At what share of P replaced by Nb does the mean nearest-neighbour distance of KAg2PS4 (I-42m) come to 2.481 Å, within a tolerance of 0.007 Å? Calculations with PBE in VASP are used to find out. Calculations for this entry are available only at 0, 33.3, 66.7 and 100 %.

The search begins at 0 %, where the result is 2.345 Å. The opening run sat at the end of the available range and fell short of the target. Only one direction is left to try, so 66.7 % follows, with a result of 2.431 Å. The last step went the right way but not far enough, so the next run is at 100 %, further on, and gives 2.478 Å. With this the result falls inside the tolerance, so no further runs are needed.